At which biaxial strain in the (001) plane does the mean nearest-neighbour distance of Ta3NbN4O4 (Cm) come to 1.9642 Å? The answer is found by calculations with MACE-MPA-0 in MACE 0.3.16. A deviation of up to 0.0010 Å is accepted. Runs are possible only at the following settings: 0, +1, +2 and +3 %.

Run one uses +2 %. It yields 1.9723 Å. The current value is too high. It is known that stretching a crystal usually moves its atoms apart. The search therefore moves to +1 %, which gives 1.9647 Å. The run at +1 % gives 1.9647 Å. This meets the target of 1.9642 Å. The search took two runs.